Goal: a band gap of 1.00 eV for GaInP2 (P-4m2), within 0.01 eV, by choice of biaxial strain in the (001) plane. The runs are done with AM05 in VASP. The calculations can be set up for the following settings and no others: -2, -1, 0, +1 and +2 %.

A first run at +1 % returns 0.93 eV. The result falls short of the target. A second run at -1 % is needed to see the trend, and it yields 1.01 eV. The deviation from the target of 1.00 eV is within the tolerance, so no further runs are needed. Interpolated between the runs, 1.00 eV corresponds to about -0.75 %.